We want the shear strain between [100] and [010] at which the mean nearest-neighbour distance of FeCoNi2B2 (Fmm2) comes to 2.1191 Å, give or take 0.0004 Å. Calculations with SevenNet-l3i5 in SevenNet should tell us. For this study, runs are limited to 0, +0.75, +1.5 and +2.25 %, with nothing in between.

Starting point: 0 %, which gives 2.1271 Å.

Too high at the very first setting, which was already at the edge of the range. So the search can only continue on one side, and +1.5 % is the next stop. It returns 2.1216 Å.

A straight line through the last two runs reaches the target at about +2.18 %. The nearest available setting is +2.25 %, which gives 2.1190 Å.

The search ends here, since this is within the tolerance. Total: three runs.